# On locating a prescribed minimum optical phonon frequency among crystals of three elements

A minimum optical phonon frequency of 258.5 cm⁻¹, within 9.0 cm⁻¹, is to be found among 12 crystals of three elements. Calculations with PBEsol in Quantum ESPRESSO are carried out for one candidate at a time. Earlier calculations provide the bulk modulus for every candidate. These values are collected in the following table.

| candidate | structure | bulk modulus (GPa) |
|---|---|---|
| TaCo2Ru | P4/mmm | 284.4 |
| Ca3Te2Se | P-6m2 | 42.9 |
| CaNi2As2 | I4/mmm | 99.3 |
| In2SbP | P-4m2 | 52.7 |
| B2CS | I-42d | 221.8 |
| LiAlAg2 | Heusler | 87.0 |
| Ti2VC3 | I4/mmm | 286.6 |
| Mg2AuAs | Heusler | 76.1 |
| InB3N4 | P-43m | 277.6 |
| TiVN | P4/nmm | 244.8 |
| ZnNiAu2 | P4/mmm | 174.1 |
| Co4Si3Ge | R3 | 226.2 |

In earlier results for crystals of three elements, the minimum optical phonon frequency mostly rises with the bulk modulus, a higher bulk modulus going with a higher minimum optical phonon frequency. This trend guides the selection.

1. The calculation is first performed for Mg2AuAs, yielding a minimum optical phonon frequency of 47.1 cm⁻¹.
2. The value is too low. The next candidate is therefore TiVN, whose bulk modulus is higher, at 244.8 GPa, and for which 188.7 cm⁻¹ is obtained.
3. A crystal with a higher bulk modulus is needed because the last value is too low. The choice falls on Ti2VC3 (bulk modulus 286.6 GPa), which gives 259.9 cm⁻¹.

The target of 258.5 cm⁻¹ is met within the tolerance, and the search among the crystals ends here.